The aim was to find the pressure at which the mean nearest-neighbour distance of HfNbNi2 (P4/mmm) reached 2.6468 Å, within 0.0020 Å. This was determined by calculations with PET-OMat-S in UPET. Only the settings 0, 3, 6 and 9 GPa were accessible to the calculations.

At 0 GPa, the initial calculation yielded 2.6905 Å.
The current value was too high, and because pressure usually brings the atoms closer together, the search turned to the side this implied. At 6 GPa the result was 2.6611 Å.
The last two results, joined by a straight line, pointed to roughly 8.9 GPa. Since 9 GPa was the nearest available setting, the run was made there, giving 2.6480 Å.
This met the target of 2.6468 Å within the tolerance, and no further runs were made.